### Target formation energy among crystals of space group Pm that contain nitrogen

Goal: a formation energy of −1.002 eV/atom, within 0.050 eV/atom, among 13 crystals of space group Pm that contain nitrogen. One candidate per run, calculated with PBEsol in the unnamed plane-wave code.

The volume per atom of every candidate is known from earlier calculations and is listed below.

| candidate | volume per atom (Å³) |
|---|---|
| Al3Ga2InN6 | 11.526 |
| Zr3Si3N8 | 13.496 |
| Hf3Nb2Cr3N8 | 10.120 |
| ZrSi2Ge3N8 | 12.434 |
| Zr3Nb2Cr3N8 | 10.218 |
| AlGa5As3N3 | 16.244 |
| Si3Ge3N8 | 11.391 |
| VGeN2F2 | 11.582 |
| HfSi4GeN8 | 11.696 |
| Ti3Nb2Cr3N8 | 9.280 |
| GaIn3Sb2N2 | 22.192 |
| SiSn5N8 | 15.161 |
| Al2Ga4As5N | 20.218 |

Earlier results for crystals of space group Pm that contain nitrogen indicate that those with a larger volume per atom mostly have a higher formation energy, and the search uses this.

Starting with Al2Ga4As5N, the result is −0.333 eV/atom. To lower the result, SiSn5N8 is tried, with a smaller volume per atom of 15.161 Å³. It gives 0.050 eV/atom. For SiSn5N8, the result moved the wrong way despite its volume per atom, so the rule of thumb is not exact. The search goes on. Since the value is too high, the next candidate is Ti3Nb2Cr3N8, whose volume per atom is smaller (9.280 Å³). Result: −1.201 eV/atom. The linear estimate from the last two results is a volume per atom of about 10.216 Å³. The closest candidate left is Zr3Nb2Cr3N8, at 10.218 Å³, which gives −1.182 eV/atom. This is too low, so the next candidate has a larger volume per atom: HfSi4GeN8, with 11.696 Å³. It gives −0.993 eV/atom. This is the crystal being looked for. The search ends after five runs.